Which of 13 films with (110) faces has an ionisation energy of 5.95 eV, within 0.10 eV? To answer this, we run PBEsol calculations in CP2K, one candidate at a time. We first relax all structures with r2SCAN and then carry out the calculations on them.

Each candidate's band gap is known from earlier calculations. The values are as follows.

```
candidate       crystal structure    film  band gap (eV)
HfSi2C3(110)               Cmc2_1   9.9 Å            0.7
TlPbI3(110)                  Cmcm  13.1 Å            2.2
Sr2HfSiO6(110)              Fm-3m   8.2 Å            1.3
AlAs(110)             zinc blende   4.0 Å            1.9
CdPb4Te5(110)                I4/m  14.2 Å            0.7
TiNiGe(110)          half-Heusler  11.9 Å            0.2
CsKF2(110)                 P4/mmm   5.7 Å            4.5
HfO2(110)                I4_1/amd   4.2 Å            3.0
CuSi2N3(110)               Cmc2_1  14.2 Å            2.0
Ca2AuN(110)                  Cmcm   3.4 Å            0.6
TiSnS4(110)                  Imma   5.0 Å            0.8
Zn2CdO3(110)               I4/mmm   4.5 Å            0.3
TaCrO4(110)                I4_1md   9.3 Å            0.9
```

Earlier results for films with (110) faces show that those with a larger band gap mostly have a higher ionisation energy. I use this to guide the choice.

The search opens with AlAs(110), which gives 5.70 eV. Since the last value is too low, the next candidate is TlPbI3(110), with a larger band gap of 2.2 eV. We obtain 5.91 eV. This matches 5.95 eV within the tolerance, so the search ends here after two runs.